For Sn6Se5S (Amm2), we ask which biaxial strain in the (001) plane gives a volume per atom of 25.154 Å³, with a tolerance of 0.060 Å³, and answer it with rev-vdW-DF2 runs in VASP. Runs can be performed at -3, -2, -1 and 0 %, but not at any intermediate setting.

At 0 %, the first result is 26.406 Å³.

Because stretching a crystal usually gives it more volume, a value that is too high points toward −2 %. That run gives 25.539 Å³.

Drawing a straight line through the latest two points puts the target near −2.9 %. At −3 %, the closest setting, the result is 25.139 Å³.

This is within the tolerance, so the search ends here after three runs.